**Finding the strain along [001] under uniaxial stress that gives Ca3TeC (Pm-3m) the volume per atom we want**

We want the strain along [001] under uniaxial stress at which the volume per atom of Ca3TeC (Pm-3m) reaches 24.159 Å³, within 0.020 Å³, and we find it with PBEsol calculations in GPAW 26.7.0. Here the calculations cover -2.25, -1.5, -0.75 and 0 % and no other settings.

The first run, at 0 %, gives 24.390 Å³. Right now we are too high. Here the physics helps: stretching a crystal usually gives it more volume. That points us to −1.5 %, which gives 24.149 Å³. That is within the tolerance, so we stop here after two runs. Reading between the runs, we'd reach exactly 24.159 Å³ at about −1.438 %.